For Ge3N4 (P6_3/m), the share of Ge replaced by Si is varied until the volume per atom is within 0.070 Å³ of 11.816 Å³. All runs use PBE in VASP. Calculations are available only at 0, 33.3, 50, 83.3 and 100 %.

A first calculation at 33.3 % gives 11.967 Å³. Above target, direction unknown. Next run at 50 %: 11.619 Å³. No setting reaches the target. 33.3 % and 50 % are neighbouring settings whose results bracket 11.816 Å³, but neither lies within the tolerance. The closest is 33.3 %, with 11.967 Å³. Linear interpolation between the two results reaches 11.816 Å³ at about 41 %.